The aim was to find, among 13 crystals that contain platinum, one whose maximum atomic spin moment is 0.46 μB to within 0.10 μB, calculating candidates one after another with LDA in GPAW. The geometries used here come from earlier relaxations with r2SCAN.

The density of states near the Fermi level of every candidate is available from earlier calculations and is collected here.

```
candidate      structure  DOS within 0.2 eV of the Fermi level (states/eV per atom)
NiPt2Rh             P3m1                                                      1.840
CoPt2RuSi4            Pm                                                      0.298
Co6NiPt            P-6m2                                                      0.738
Co4PtGe            P-6m2                                                      1.332
CoPtMo2             P3m1                                                      1.056
HfCoPtSi2           Cmme                                                      0.609
CoNiPt2             P3m1                                                      1.226
Al4CoPtIr2          Cmmm                                                      0.472
Fe3Pt         Cu3Au type                                                      1.236
Al2Ni2Cu3Pt3          Pm                                                      0.786
FeNiPt2             P3m1                                                      0.997
Al4Co2Pt              Cm                                                      0.647
Al4CoPtRu2          Cmmm                                                      0.415
```

In earlier results for crystals that contain platinum, the maximum atomic spin moment was mostly larger where the density of states near the Fermi level was higher. The search uses this as a guide.

1. The first candidate is CoPt2RuSi4, whose maximum atomic spin moment comes out as 0.00 μB.
2. Too low, so a higher density of states near the Fermi level was needed next. Al4CoPtIr2, with a density of states near the Fermi level of 0.472 states/eV per atom, yields 0.45 μB.

With this the target of 0.46 μB is met within the tolerance, and this crystal is the answer.